Matching a wanted formation energy within a set of crystals that contain germanium

Which of 12 crystals that contain germanium has a formation energy of -0.724 eV/atom, within 0.080 eV/atom? We calculate the formation energy one candidate at a time with PBE+U in VASP. We start from the volume per atom of each candidate, known from earlier calculations:

| candidate | volume per atom (Å³) |
|---|---|
| K2NiGe2O6 (C222_1) | 16.22 |
| K3CrGe2O7 (C2/c) | 18.08 |
| NiAg2GeO4 (Pc) | 14.11 |
| Eu2Pd2Ge (Fdd2) | 23.77 |
| Fe6GeO8 (Cc) | 16.95 |
| GdMn6GaGe5 (P6mm) | 14.69 |
| VAgGeO5 (C2/c) | 12.29 |
| Ba5EuSi2Ge6 (Cmmm) | 30.63 |
| FeAg2GeO4 (Pc) | 14.66 |
| Mg7FeGe4O16 (P-1) | 11.35 |
| ScVGe2O7 (Cmme) | 10.88 |
| MgMnGeO4 (Pnma) | 12.04 |

Among crystals that contain germanium, a larger volume per atom has mostly gone with a higher formation energy in earlier results, and this guides which candidate we try.

1. We start with Fe6GeO8. Its formation energy comes out as -1.247 eV/atom.
2. The result is below the target, which points to a crystal with a larger volume per atom. For K3CrGe2O7, with a volume per atom of 18.08 Å³, the value obtained is -2.100 eV/atom.
3. K3CrGe2O7 does not follow the rule of thumb: its result lies further from the target. Other things besides the volume per atom matter, and the search continues. Because the result is too low, Ba5EuSi2Ge6 is calculated next. Its volume per atom of 30.63 Å³ is larger, and it yields -0.529 eV/atom.
4. That result is too high, so a crystal with a smaller volume per atom comes next: Eu2Pd2Ge, whose volume per atom is 23.77 Å³. It gives -0.733 eV/atom.

At -0.733 eV/atom, the result for Eu2Pd2Ge meets the target of -0.724 eV/atom. In total we needed four runs.